Screening crystals that contain silicon by formation energy

Among 13 crystals that contain silicon, which one reaches a formation energy of −2.301 eV/atom, within 0.100 eV/atom? Calculations with PBE+U in VASP go through them one at a time. Each candidate's volume per atom is available from earlier work, summarised here:

| candidate | volume per atom (Å³) |
|---|---|
| KFeSi2O6 (C2/c) | 11.9 |
| Gd2Cu4SiGe3 (P4mm) | 17.1 |
| Gd2Fe5Si8 (P-3m1) | 14.3 |
| EuYGaSi3 (Pnma) | 21.5 |
| KCoSiO4 (Cc) | 15.6 |
| K3MnSi2O7 (P-1) | 14.3 |
| Eu2Co12Si7 (P-6) | 12.9 |
| Eu2Mo3Si4 (P2_1/c) | 17.7 |
| CaMnSiO5 (C2/c) | 11.3 |
| MnTl2SiO5 (P4/nmm) | 14.6 |
| Mn3SiSn3O8 (Cmc2_1) | 19.7 |
| SrCrSi3O9 (Cc) | 13.0 |
| ZnNiSiO4 (Pnma) | 10.7 |

Earlier results for crystals that contain silicon show that those with a larger volume per atom mostly have a higher formation energy, which helps guide the choice. The search opens with K3MnSi2O7, and the result is −2.598 eV/atom. Below target. Next is KCoSiO4, chosen for its larger volume per atom (15.6 Å³), and it gives −2.328 eV/atom. That matches −2.301 eV/atom closely enough, so this crystal is the one.